Finding the share of Sn replaced by Nb at which VSn3O8 (Immm) reaches a set net spin moment per atom

Target for VSn3O8 (Immm): a net spin moment per atom of 0.33 μB, within 0.01 μB. I vary the share of Sn replaced by Nb and calculate each setting with r2SCAN in VASP. The settings available to me are 0, 33.3, 66.7 and 100 %, and no others.

At 33.3 % the first run gives 0.17 μB.

The value is below the target, but one point is not enough to know which way to go. At 100 % I get 0.33 μB. That is within the tolerance, so I stop here after two runs.